The task is to find, among 9 crystals of space group P4/nmm that contain fluorine, a crystal whose Young's modulus is 49.78 GPa within 1.00 GPa. The calculations use PET-OMAD-S in UPET. They are done one candidate at a time. Previous calculations already give one property for each candidate. That property is the volume per atom. The table shows it.

| candidate | volume per atom (Å³) |
|---|---|
| BaIF | 27.989 |
| CaClF | 16.657 |
| BaAgSF | 20.267 |
| CaZnAsF | 16.901 |
| SrBrF | 21.226 |
| SrZnAsF | 18.651 |
| SrClF | 19.221 |
| PbClF | 19.859 |
| BaClF | 22.687 |

Among crystals of space group P4/nmm that contain fluorine, a larger volume per atom mostly goes with a lower Young's modulus. Earlier results show this. It guides which candidate to try next.

Starting with SrClF, we obtain 66.91 GPa. Above the target, so we move to a larger volume per atom. BaClF (22.687 Å³) yields 49.92 GPa. That crystal meets the target of 49.78 GPa. The search ends after two runs.